The band gap of crystals of four elements and the search for a target value

Which of 10 crystals of four elements has a band gap of 2.483 eV, within 0.090 eV? We calculated the band gap with PBEsol in GPAW 26.7.0 with local orbitals, one candidate at a time. The table lists the mean atomic mass of each candidate, which was already known.

```
candidate,structure,mean atomic mass (u)
Li4AsP3Se8,Cm,51.7
NaPTeSe,P3m1,65.1
Cu5PS4Cl2,Amm2,45.7
ScBSF4,F-43m,23.4
Hg4Te2SeS,Cm,146.1
HfSnPb2O6,P4/mmm,80.8
BeCdSeS,P3m1,58.1
Zr2InBiTe2,P-4m2,126.9
GaGeSbTe4,I-4m2,110.6
Si2SnCO8,P3m1,26.2
```

For crystals of four elements, earlier results show that the band gap is mostly smaller where the mean atomic mass is higher. The search made use of this. Zr2InBiTe2 was calculated first. It gives 0.000 eV. The result falls short of the target. Si2SnCO8, with its lower mean atomic mass of 26.2 u, gives 2.494 eV. The result lies within the tolerance. This crystal is the one sought for a target of 2.483 eV, found after two runs.